We seek the pressure at which the shortest interatomic distance of TaGe2 (fluorite) comes to 2.649 Å, within 0.006 Å. Each run is a calculation with r2SCAN in the unnamed code. The settings open to calculation are -2, -1, 0, 0.9, 2.1, 4.5, 9, 15, 22.5 and 30 GPa.

Starting at 0 GPa, we obtain 2.699 Å.

The value so far is too high. It is known that pressure usually brings the atoms closer together. The next setting is therefore 0.9 GPa, on the side this points to. It gives 2.690 Å.

The last two runs define a straight line. It meets the target at roughly 5.00 GPa, so the next run is at 4.5 GPa. The value is 2.663 Å.

A further step in the same direction is needed. The run at 9 GPa gives 2.634 Å.

The results for 4.5 GPa and 9 GPa enclose the target of 2.649 Å. These two settings are adjacent among those available. Neither is close enough to the target. The better of the pair is 4.5 GPa, at 2.663 Å. A straight line through both results crosses the target at roughly 6.67 GPa.